# Search over shear strain between [110] and [001] for a target mean nearest-neighbour distance of ZrAgSi2 (P4/nmm)

The aim is a mean nearest-neighbour distance of 2.700 Å for ZrAgSi2 (P4/nmm), within 0.003 Å, and the shear strain between [110] and [001] needed for it is determined by calculation (PET-OMat-S, UPET 0.3.1). Only the settings 0, +1.8, +3.6 and +5.4 % are available for the runs.

A first run was made at 0 %, giving 2.719 Å.

Since the first run, at an extreme setting, gave a value that was too high, the settings on one side only are left. The next run is made with +3.6 %, giving 2.693 Å.

A straight line through the last two runs reaches the target at about +2.6 %. The nearest available setting, +1.8 %, was run next and gave 2.706 Å.

The search is concluded without a suitable setting being found. The target, 2.700 Å, falls between the results for +1.8 % and +3.6 %, but both lie outside the tolerance. The best result is 2.706 Å, obtained with +1.8 %, and the target would be reached at about +2.6 % by linear interpolation.

The runs reported so far are collected in the following table, in the order in which they were made.

```
strain (%)  mean nearest-neighbour distance (Å)
0                                         2.719
3.6                                       2.693
1.8                                       2.706
```